At which biaxial strain in the (0001) plane does the minimum direct gap of GaN (wurtzite) reach 3.12 eV, give or take 0.02 eV? Calculations with HSE06@PBE in GPAW can answer that. Before these calculations, the structures had been relaxed with PBEsol. Results can be obtained for -0.5, 0, +0.5 and +1 % and nothing in between.

To begin with, a run at 0 % gives 3.21 eV. That is too high, and a single run does not show which way to go, so the next run is at +1 %. It gives 3.09 eV.

With the target caught between 0 % and +1 %, +0.5 % is the natural next step. It gives 3.17 eV. Neither +0.5 % nor +1 % works. These neighbouring settings give results on either side of the target of 3.12 eV, but both fall outside the tolerance. The best we can do is +1 %, which gives 3.09 eV, while a straight line between the two results crosses the target at about +0.81 %.